This section determines the biaxial strain in the (100) plane at which LaMnSi2 (Cmcm) attains a volume per atom of 17.53 Å³, with a tolerance of 0.03 Å³. All runs use PBEsol in VASP 6.6.1. The settings open to calculation are -3, -2, -1 and 0 %.

The first run, at -1 %, gives 17.75 Å³. The current value is too high. Since stretching a crystal usually gives it more volume, the setting should move accordingly. The next run uses -2 %. Its value is 17.55 Å³. With this result the target is met within the tolerance. In total the search took two runs.